# Searching among crystals that contain thallium for a crystal with a chosen longitudinal speed of sound

Which of 15 crystals that contain thallium has a longitudinal speed of sound of 3.55 km/s, to within 0.10 km/s? The longitudinal speed of sound is calculated for one candidate after another with PET-OMat-S in UPET. Each candidate's volume per atom, taken from earlier calculations, appears in the following table.

| candidate | volume per atom (Å³) |
|---|---|
| Cs2TlNiF6 (Fm-3m) | 18.30 |
| VTlC2 (R3m) | 14.84 |
| InTlCu2Se4 (I-4) | 25.97 |
| Sc6TlSnB2 (Fm-3m) | 20.39 |
| InTlCu2Se4 (P222_1) | 25.96 |
| ZnTl2Cl4 (P2_1) | 32.37 |
| InTlCu2Se2S2 (C2) | 24.10 |
| TaTlPt (half-Heusler) | 21.05 |
| Ti3TlN (Pm-3m) | 14.97 |
| TlMo3N (Pm-3m) | 14.76 |
| Tl4C3 (R-3m) | 19.92 |
| AlTlAsP (Pmn2_1) | 25.60 |
| MgHfTlAg (F-43m) | 20.94 |
| TlBiTe2 (R-3m) | 36.62 |
| LuTlSe2 (R-3m) | 28.46 |

For crystals that contain thallium, earlier results indicate that longitudinal speed of sound mostly falls where volume per atom is larger. The search uses this to pick candidates.

The first candidate is VTlC2, with a longitudinal speed of sound of 4.69 km/s.

Since the result is above the target, TaTlPt is chosen next for its larger volume per atom of 21.05 Å³. Its result is 3.77 km/s.

Next, InTlCu2Se2S2 is chosen, since its volume per atom of 24.10 Å³ lies nearest to the 22.54 Å³ given by a straight line through the last two results. It gives 3.75 km/s.

Too high. Next is AlTlAsP, whose volume per atom of 25.60 Å³ is larger, with a result of 4.10 km/s.

That is further from the target than before, so the volume per atom of AlTlAsP did not predict it well. The search continues. Since the result is too high, LuTlSe2 is chosen next for its larger volume per atom of 28.46 Å³, and it gives 3.04 km/s.

Joining the last two results by a straight line gives a volume per atom of about 27.08 Å³. InTlCu2Se4 (I-4), with 25.97 Å³, is nearest among those left and yields 3.51 km/s.

That matches 3.55 km/s closely enough, so the search stops after six runs.